Which pressure gives SrBi2O6 (P-31m) a mean nearest-neighbour distance of 2.1656 Å within 0.0020 Å? Calculations with PET-OMAD-S in UPET answer this. The accessible settings are limited to 0, 2.5, 5 and 7.5 GPa.

Starting from 5 GPa gives 2.1426 Å. The current value is too low. It is known that pressure usually brings the atoms closer together. Accordingly, 2.5 GPa comes next and yields 2.1539 Å. A straight line through the last two results puts the target near −0.1 GPa. We run the nearest available setting, 0 GPa, and get 2.1669 Å. This meets the target within the tolerance, which ends the search.

The runs, in the order in which they were made:

```
pressure (GPa)  mean nearest-neighbour distance (Å)
5                                            2.1426
2.5                                          2.1539
0                                            2.1669
```